The target was a minimum direct gap of 3.05 eV for Ga3NO3 (R-3m), within 0.01 eV, reached by varying the strain along [11-20] under uniaxial stress. The calculations used HSE06@PBE in GPAW. The geometries came from an earlier relaxation with PBE. Runs were possible only at -1, 0, +1 and +2 %.

Run 1 was made at +2 % and gave 2.92 eV. Since the opening run sat at the edge of the available settings and came out too low, only one direction was left to search. 0 % followed and returned 3.05 eV. That met the target of 3.05 eV within the tolerance, which closed the search.